Which of 13 crystals that contain aluminium has a minimum direct gap of 1.45 eV, within 0.20 eV? To answer this, the minimum direct gap is calculated with HSEsol in the unnamed code for one candidate after another. The crystal structures had been relaxed with PBE before these calculations were run.

The known mean atomic mass of all candidates is listed below.

```
candidate,structure,mean atomic mass (u)
Al2SbP,R3m,52
LuYAl2O6,I-42m,41
Sc2AlGaO6,R3,28
Sc3AlN4,I4/mmm,27
Ti2AlNi2P,R3m,45
AlGaIn2N4,P3m1,48
AlGa4N5,I-4m2,38
Al3In2N5,R-3m,38
Y6AlN7,C2/m,47
Al3GaInAs5,R3m,64
Al3Ga2CuO8,P1,29
LuScAl2O6,I-42m,37
YAlN2,C2/m,36
```

The selection is guided by a trend seen in earlier results for crystals that contain aluminium: a higher mean atomic mass mostly comes with a smaller minimum direct gap. The first candidate is Al3In2N5, and its minimum direct gap comes out at 3.31 eV. The result is above the target. We therefore move to a crystal with a higher mean atomic mass, namely AlGaIn2N4 (48 u), which gives 1.54 eV. The result lies within the tolerance, which makes this the crystal the search set out to find.